### A search over crystals that contain tellurium for a set longitudinal speed of sound

This example searches among 9 crystals that contain tellurium. The goal is a longitudinal speed of sound of 3.464 km/s, within 0.030 km/s. Each run calculates one candidate with MACE-MPA-0+D3(BJ) in MACE 0.3.16.

Start with what is known. Earlier calculations give the following mean nearest-neighbour distances for the candidates.

| candidate | structure | mean nearest-neighbour distance (Å) |
|---|---|---|
| Zn2Cd2TeSe3 | R3m | 2.55 |
| NaLaTe2 | R-3m | 3.21 |
| Zn4Te3Se | Pm | 2.55 |
| BiPTe2 | P3m1 | 2.90 |
| ZrSiTe | P4/nmm | 2.78 |
| Bi5SbTe4S5 | Cm | 2.85 |
| HgZnTe2 | P6_3mc | 2.70 |
| LiInBi4Sb4Te14 | P2/m | 3.02 |
| NbCu3Te3Se | R3m | 2.50 |

Earlier results for crystals that contain tellurium show that those with a larger mean nearest-neighbour distance mostly have a lower longitudinal speed of sound. We use this to choose the next candidate.

The search begins with HgZnTe2, which gives 3.121 km/s. The value falls short of the target. Next is Zn2Cd2TeSe3, with a smaller mean nearest-neighbour distance, namely 2.55 Å. The calculation gives 3.482 km/s. Done. Zn2Cd2TeSe3 gives 3.482 km/s, which meets the target of 3.464 km/s.